We have 13 films that contain zinc and want one with an ionisation energy of 5.42 eV, allowing 0.06 eV. Calculations with r2SCAN in the unnamed plane-wave code are made for one candidate at a time. We did not relax the structures with the same method: that step had already been done with PBEsol. The band gap of each candidate is known from earlier calculations and is listed below.

| candidate | crystal structure | film | band gap (eV) |
|---|---|---|---|
| MgZn4O5(100) | I-4 | 10.8 Å | 1.6 |
| Mg2Zn3S5(11-20) | R3m | 7.7 Å | 3.4 |
| Mg3ZnO4(110) | P4/mmm | 8.5 Å | 3.0 |
| ZnS(11-20) | P6_3mc | 5.7 Å | 3.2 |
| ZnBe2CdTe3Se(010) | Cm | 4.1 Å | 3.1 |
| Zn2CuPbO4(110) | – | 8 Å, Pb at the surface | 0.4 |
| Zn4Se3S(11-20) | R3m | 9.8 Å | 2.5 |
| Mg9Zn4Sn2O15(100) | – | 13 Å, Sn at the surface | 0.9 |
| Zn4CdS5(11-20) | R3m | 5.8 Å | 2.7 |
| ZnHgTeSe(11-20) | R3m | 6.5 Å | 1.3 |
| Zn2Cd2TeS3(11-20) | P3m1 | 10.1 Å | 1.6 |
| ZnHg4Te4Se(11-20) | R3m | 4.5 Å | 1.7 |
| Zn5TeSe2S2(010) | Imm2 | 8.0 Å | 2.0 |

Among films that contain zinc, a larger band gap has mostly gone together with a higher ionisation energy in earlier results, and this guides our choice.

1. The first candidate is Zn4Se3S(11-20), and its ionisation energy comes out as 6.01 eV.
2. The value lies above the target. Moving to a smaller band gap, we calculate MgZn4O5(100), whose band gap is 1.6 eV, and get 6.18 eV.
3. Contrary to the rule of thumb, MgZn4O5(100) took us further from the target. The band gap is evidently not the only factor, so we carry on. Since we are above the target, we choose a crystal with a smaller band gap. Zn2CuPbO4(110), at 0.4 eV, gives 4.79 eV.
4. The last two results, joined by a straight line, reach the target at a band gap of roughly 0.9 eV. Mg9Zn4Sn2O15(100), with 0.9 eV, is the nearest candidate left, and its result is 5.20 eV.
5. A linear estimate from the last two results points to a band gap of about 1.2 eV. Of those left, ZnHgTeSe(11-20) is nearest at 1.3 eV. It gives 5.48 eV.

This is the crystal we were looking for, and the search ends here after five runs.